I search 10 crystals that contain zirconium for an elastic constant C44 of 43.7 GPa, within 4.0 GPa. Each candidate gets its own PET-MAD-S 1.6 calculation in UPET.

We already have the formation energy for every candidate from earlier calculations. They are:

```
candidate,structure,formation energy (eV/atom)
Zr10AlGaSb6,P-31m,-0.840
MgZr2Ti,P4/mmm,0.049
ZrTi7S8,P-6m2,-1.690
Zr2Hf3N5,R-3m,-1.939
ZrAg,P4/nmm,-0.127
Ca3Zr3In2N2,P-4m2,-0.878
ZrHfN2,P4/mmm,-1.945
Zr2Mo2SiC3,P6_3mc,-0.529
Zr2Hf2PC3,R-3m,-1.190
Zr6CN3,R3,-1.474
```

Among crystals that contain zirconium, a higher formation energy mostly goes with a lower elastic constant C44, according to earlier results. That guides which candidate I try.

ZrAg goes first, at 62.9 GPa. The value is too high. Next is MgZr2Ti, with a higher formation energy of 0.049 eV/atom, and it gives 44.2 GPa. This lies within the tolerance, so the search ends with this crystal after two runs.